### Target uniaxial stress of Sc3InN4 (P2_1/m): determination of the strain along [100] under uniaxial stress

Target: a uniaxial stress of -4.9 GPa for Sc3InN4 (P2_1/m), within 0.5 GPa, set by strain along [100] under uniaxial stress. Runs use PBE in Quantum ESPRESSO 7.5. The choice of setting is restricted to -1.5, -0.75, +0.75 and +1.5 %.

The first run, at +1.5 %, gives 4.5 GPa.

So far the value is too high, and more stretching needs more tensile stress. This points to -0.75 %, which gives -2.4 GPa.

A linear estimate from the last two runs puts the target near -1.57 %. The closest setting available is -1.5 %, which gives -4.9 GPa.

The target -4.9 GPa is met within the tolerance, which ends the search after three runs.